# TiTaSiGe (Pmn2_1): density as controlled by biaxial strain in the (100) plane

Target: a density of 8.79 g/cm³ ± 0.01 g/cm³ for TiTaSiGe (Pmn2_1). The setting varied is biaxial strain in the (100) plane, and each run is a PBEsol calculation in CP2K. The available settings are limited to -1.5, -1, -0.5 and 0 %.

The first run, at -0.5 %, gives 8.72 g/cm³.

The current value is too low, and stretching a crystal usually lowers its density. The search therefore continued with -1.5 %, which produced 8.79 g/cm³.

As this is close enough to the target of 8.79 g/cm³, no further runs were needed.